Finding the share of Se replaced by S that gives BiSbTeSe2 (P2/m) the wanted density

To find out which share of Se replaced by S brought the density of BiSbTeSe2 (P2/m) to 6.535 g/cm³ (within 0.030 g/cm³), I did a series of calculations in VASP with PBE+D3(BJ). Only the settings 0, 25, 50, 75 and 100 % were available for runs, so I could not check anything in between.

The starting point was 25 %, and the run there gave 6.910 g/cm³. This was too high. With only one result I could not tell which way to move, so the second run was at 50 %, giving 6.707 g/cm³.

The last two runs, joined by a straight line, pointed to about 71 %. The closest setting I could use was 75 %, and it gave 6.555 g/cm³. That was within the tolerance of the target, so the search stopped there.

The runs described above, in the order they were made, were as follows:

| share replaced (%) | density (g/cm³) |
|---|---|
| 25 | 6.910 |
| 50 | 6.707 |
| 75 | 6.555 |